The band gap of crystals that contain sulfur and the search for a prescribed value

The aim is to identify, among 14 crystals that contain sulfur, one with a band gap of 4.0 eV within 0.2 eV. The candidates are calculated one after the other with mBJ in VASP. The crystal structures had been relaxed beforehand with PBE. The mean atomic mass of each candidate is already known and is listed in the table below.

<table>
<tr><th>candidate</th><th>mean atomic mass (u)</th></tr>
<tr><td>MgZn2Cd2S5 (R3m)</td><td>54.0</td></tr>
<tr><td>GeAs2Te3S (Imm2)</td><td>91.0</td></tr>
<tr><td>Mg2SeS (F-43m)</td><td>39.9</td></tr>
<tr><td>Cd2SeS (P-4m2)</td><td>84.0</td></tr>
<tr><td>RbHf2AlS6 (P4/mmm)</td><td>66.2</td></tr>
<tr><td>Sr4Se3S (R-3m)</td><td>77.4</td></tr>
<tr><td>GaInS3 (R3c)</td><td>56.1</td></tr>
<tr><td>Sn3TeSeS (Imm2)</td><td>99.1</td></tr>
<tr><td>Pb4SeS3 (P2/c)</td><td>125.5</td></tr>
<tr><td>Li3PS4 (I-42m)</td><td>22.5</td></tr>
<tr><td>Cd5TeSe2S2 (I-4m2)</td><td>91.2</td></tr>
<tr><td>CdZnS2 (P-4m2)</td><td>60.5</td></tr>
<tr><td>Na2SO4 (Fddd)</td><td>20.3</td></tr>
<tr><td>Na2SO (P31m)</td><td>23.5</td></tr>
</table>

The choice is guided by a trend seen in earlier results for crystals that contain sulfur: among them, a higher mean atomic mass mostly goes with a smaller band gap. The search begins with GeAs2Te3S, and its band gap is found to be 0.0 eV. Since the value falls short of the target, a candidate with a lower mean atomic mass is chosen, namely Mg2SeS (39.9 u). The calculation yields 4.1 eV. After two runs, Mg2SeS is found to meet the target, with 4.1 eV.